Which of 12 crystals of space group P-43m has a maximum zone-centre phonon frequency without LO shift of 677.5 cm⁻¹, within 10.0 cm⁻¹? The maximum zone-centre phonon frequency without LO shift is calculated with PET-OMAD-S in UPET, one candidate at a time. Already available for all candidates is the mean atomic mass:

\begin{tabular}{lr}
\hline
candidate & mean atomic mass (u) \\
\hline
Al3InSb4 & 85.35 \\
Ga3InSb4 & 101.38 \\
Y3ZnTlP4 & 73.37 \\
Na3LiI4 & 72.94 \\
Al4Sb3As & 68.52 \\
K4TiSe4 & 57.79 \\
Si5C3 & 22.06 \\
In4PN3 & 66.53 \\
Al4P3N & 26.86 \\
Mg4TeSe3 & 57.72 \\
AlGa3Bi4 & 134.01 \\
Mg3ZnSe4 & 56.77 \\
\hline
\end{tabular}

In earlier results for crystals of space group P-43m, the maximum zone-centre phonon frequency without LO shift is mostly lower where the mean atomic mass is higher. This was taken as a guide for the search among crystals of space group P-43m. For Al3InSb4, taken first, the maximum zone-centre phonon frequency without LO shift is found to be 316.0 cm⁻¹. The value falls short of the target. A lower mean atomic mass is chosen, that of Si5C3 (22.06 u), giving 681.8 cm⁻¹. This crystal is the one sought, and the search ends here.